The question is at which share of Se replaced by S the lattice parameter a of ZnCd2TeSe2 (Cm) reaches 4.2484 Å, within 0.0060 Å. I answered it with PBEsol calculations in the unnamed code. The settings available to me are 0, 37.5, 62.5, 87.5 and 100 %, and nothing in between.

I started at 0 %. That gives 4.2904 Å.
Since the first run already used a setting at the end of the range, there was nowhere to go but back. Its value had been too high. I moved to 37.5 %. That run gives 4.2508 Å.
That is close enough to the target of 4.2484 Å, and I stopped there.